Calculations with PET-MAD-S 1.6 in UPET 0.3.1 determine the biaxial strain in the (001) plane at which the volume per atom of PbS (rock salt) comes to 27.9 Å³, within 0.1 Å³. The accessible settings are limited to 0, +1.2, +2.4 and +3.6 %.

The search begins at 0 %, giving 26.8 Å³.

The value so far is too low. Since stretching a crystal usually gives it more volume, the next setting is +2.4 %, which gives 27.9 Å³.

The target 27.9 Å³ is met within the tolerance, which ends the search after two runs.